This section describes a search among 12 crystals of the Cu3Au type that contain vanadium for a density of 4.5 g/cm³, with a tolerance of 0.2 g/cm³. Calculations are performed with PBE in VASP 6.6.1, one candidate at a time. The candidates are listed below together with their mean atomic mass, which is known beforehand.

| candidate | mean atomic mass (u) |
|---|---|
| CaV3 | 48 |
| Cs3V | 112 |
| VBe3 | 19 |
| SrV3 | 60 |
| VMo3 | 85 |
| VSb3 | 104 |
| V3I | 70 |
| V3H | 38 |
| ZrV3 | 61 |
| CsV3 | 71 |
| BaV3 | 73 |
| Li3V | 18 |

Candidates are selected using a trend found in earlier results for crystals of the Cu3Au type that contain vanadium: those with a higher mean atomic mass mostly have a higher density. The calculation of CsV3 is carried out first and gives 6.7 g/cm³. A lower mean atomic mass is sought in the next candidate because the last result lies above the target. This leads to CaV3, with 48 u, which gives 4.6 g/cm³. This crystal is therefore accepted as the one looked for, and the search is concluded.